### Finding the biaxial strain in the (0001) plane that gives Mo2SeS3 (P3m1) the wanted minimum direct gap

The task is to find out at which biaxial strain in the (0001) plane the minimum direct gap of Mo2SeS3 (P3m1) equals 1.231 eV, within 0.030 eV, using calculations with LDA in SIESTA. A different method, PBE+D3(BJ), was used earlier to relax the crystal structures. We can only run the calculations at the following settings: -3, -1.5, 0, +1.5 and +3 %. Values in between are not available.

For a start, we try 0 %, which gives 1.391 eV.

The result is too high, but a single run does not show which way to move. A second run at −1.5 % gives 1.582 eV.

Following a straight line through the last two runs, the target should be at about +1.3 %. So we try +1.5 %, the nearest available setting, and get 1.223 eV.

This result is within the tolerance, and we are done after three runs.